Calculations with RPBE in SIESTA 5.4.2 serve to establish the biaxial strain in the (001) plane at which BAs (zinc blende) attains a band gap of 1.183 eV, within 0.020 eV. The available runs are restricted to the settings -2.4, -1.6, -0.8 and 0 %.

A first calculation at 0 % gives 1.475 eV. Because the initial run was made at the extreme setting and its value was too high, the search could continue in one direction only. At -1.6 % the value is 1.274 eV. A straight line through the last two runs reaches the target at about -2.32 %. The nearest available setting is -2.4 %, which gives 1.174 eV. With this result the target of 1.183 eV is met within the tolerance, and the search ends.